**Screening of crystals that contain platinum by degree of spin polarisation near the Fermi level**

To identify which of 12 crystals that contain platinum had a degree of spin polarisation near the Fermi level of 40.62 % within 2.00 %, the candidates were calculated individually with r2SCAN+rVV10 in VASP. These calculations were performed on structures relaxed in advance with r2SCAN.

The table below gives the known mean atomic mass of each candidate.

<table>
<tr><th>candidate</th><th>structure</th><th>mean atomic mass (u)</th></tr>
<tr><td>Al4Co2Pt</td><td>Cm</td><td>60.1</td></tr>
<tr><td>Al4CoPtRh2</td><td>P4/mmm</td><td>71.0</td></tr>
<tr><td>CoNiPdPt</td><td>P2/m</td><td>104.8</td></tr>
<tr><td>Al4CoPtRh2</td><td>Cmmm</td><td>71.0</td></tr>
<tr><td>Al4CoPtRu2</td><td>Cmmm</td><td>70.5</td></tr>
<tr><td>Al4CoPtIr2</td><td>Cmmm</td><td>93.3</td></tr>
<tr><td>MnFePt6</td><td>P4/mmm</td><td>160.2</td></tr>
<tr><td>Al2Ni2Cu3Pt3</td><td>Pm</td><td>94.7</td></tr>
<tr><td>Al4CoCu2Pt</td><td>Cmmm</td><td>61.1</td></tr>
<tr><td>MnNiPdPt</td><td>P2/m</td><td>103.8</td></tr>
<tr><td>FeNiPdPt</td><td>P2/m</td><td>104.0</td></tr>
<tr><td>CrNiPdPt</td><td>P2/m</td><td>103.0</td></tr>
</table>

For crystals that contain platinum, previous results indicated that the mean atomic mass and the degree of spin polarisation near the Fermi level mostly rose together, those with a higher mean atomic mass having a higher degree of spin polarisation near the Fermi level. This informed the selection.

Starting with Al4Co2Pt, the calculation gave 20.78 %.

Being too low, the result led to the choice of Al4CoPtIr2, a crystal with a higher mean atomic mass of 93.3 u, which yielded 41.58 %.

The crystal was therefore the one sought, and the search concluded.